Out of 12 crystals of space group I4/m, the search looks for one with an effective hole mass of 0.91 mₑ ± 0.03 mₑ. Each candidate is calculated in turn with PBEsol in VASP.

For reference, the minimum direct gaps of the candidates, taken from earlier calculations, are as follows.

```
candidate,minimum direct gap (eV)
Sc4GaN5,1.31
HfPbO3,2.25
Mg5TeS4,2.16
Ca2NbBiO6,1.99
HfGe2SnO6,1.88
In2Te5,0.83
Sr2NbSbO6,1.16
YIn4N5,0.84
SrTiO3,2.93
HfSnO3,1.47
HfSnPb2O6,2.39
Ga2Te5,0.73
```

The search draws on a tendency seen in earlier results for crystals of space group I4/m, where those with a larger minimum direct gap mostly also have a larger effective hole mass. For Sr2NbSbO6, the first crystal calculated, the effective hole mass is 0.31 mₑ. Too low, so the search moves to a larger minimum direct gap. Ca2NbBiO6, with 1.99 eV, gives 0.44 mₑ. This result is too low. A crystal with a larger minimum direct gap is therefore next. This is HfSnPb2O6, with a minimum direct gap of 2.39 eV. It gives 0.91 mₑ. The search is complete: HfSnPb2O6 reaches 0.91 mₑ, within the tolerance.